## Finding the biaxial strain in the (001) plane that gives Ti2AlCu (Pmmm) a chosen density of states near the Fermi level

At which biaxial strain in the (001) plane does the density of states near the Fermi level of Ti2AlCu (Pmmm) reach 0.91 states/eV per atom, to within 0.01 states/eV per atom? Calculations with PBEsol in VASP answer the question. The available runs cover -1.5, 0, +1.5 and +3 % and nothing in between.

The search opens at +3 %, where the result is 0.84 states/eV per atom.

The search began at one boundary of the settings, where the value proved too low. Moving to the only side left, it tries +1.5 % and finds 0.85 states/eV per atom.

The last step was in the right direction but too small. Pushing on to 0 % gives 0.87 states/eV per atom.

The direction was right, but the step was too short. A run at −1.5 %, further along, yields 0.93 states/eV per atom.

Between −1.5 % and 0 %, neighbours among the available settings, the results bracket the target of 0.91 states/eV per atom without either landing inside the tolerance. −1.5 % comes closest, at 0.93 states/eV per atom. Linear interpolation places the target at about −1.0 %.